Which of the crystals of three elements has the wanted mean nearest-neighbour distance

The question is which of 14 crystals of three elements has a mean nearest-neighbour distance of 2.185 Å, within 0.040 Å. I calculate the mean nearest-neighbour distance with r2SCAN in GPAW 26.7.0, one candidate at a time. I start from the known mean atomic mass of the candidates, listed here.

| candidate | structure | mean atomic mass (u) |
|---|---|---|
| HfSiS4 | I4_1/amd | 55.8 |
| SnPb3S4 | Cmmm | 108.6 |
| MgSiSb2 | P3m1 | 74.0 |
| ZnCd3Se4 | Pm | 89.8 |
| B3AsO6 | C2 | 20.3 |
| ZrTaB2 | P4/mmm | 73.4 |
| Zr5TaC4 | P3m1 | 68.5 |
| AlGa4Sb5 | Imm2 | 91.5 |
| Ba3SnO | Pm-3m | 109.3 |
| SiSn2Pb | R3m | 118.2 |
| TaWN2 | P3m1 | 98.2 |
| Cs2IBr | P4/mmm | 118.2 |
| InIrBi | half-Heusler | 172.0 |
| Nb2CN | P-3m1 | 53.0 |

Earlier results for crystals of three elements show that those with a higher mean atomic mass mostly have a larger mean nearest-neighbour distance, and I use that to guide the choice.

My first calculation is for ZrTaB2 and gives 2.364 Å. Since the result lies above the target, I pick HfSiS4, whose mean atomic mass is lower at 55.8 u. It gives 2.207 Å. It falls within the tolerance, so this crystal is the one, found after two runs.